**Searching crystals of space group I-4m2 for a target minimum direct gap**

The search covers 9 crystals of space group I-4m2. The goal is a minimum direct gap of 0.7 eV, within 0.1 eV. One by one, candidates get an LDA calculation in SIESTA 5.4.2. Past calculations have worked out the volume per atom for each of these crystals. The table below collects them.

```
candidate    volume per atom (Å³)
Hf2SiSnO8                   11.61
MgScS2I                     25.49
In3AsP2                     26.01
Al2InSb3                    30.29
Al2CuAsS2                   19.25
Cd3Te2Se                    31.19
Zr2SiGeO8                   11.12
Mg2CdHg2Se5                 27.45
Mg2CdHg2S5                  23.81
```

Earlier results for crystals of space group I-4m2 show a pattern. Those with a larger volume per atom mostly have a smaller minimum direct gap. This guides the choice of the next candidate.

We start with MgScS2I. The result is 2.0 eV. To bring the value down, we need a larger volume per atom. Cd3Te2Se has 31.19 Å³ and gives 0.5 eV. A straight line through the last two results puts the target at a volume per atom of about 30.43 Å³. Of the crystals left, Al2InSb3 comes closest, at 30.29 Å³. It gives 0.9 eV. The search has not found the crystal it was after. Its volume per atom should be between 30.29 Å³ and 31.19 Å³, judging by the results so far and by the rule that steered the search. None of the candidates not yet tried lies there. The nearest result was for Cd3Te2Se, at 0.5 eV.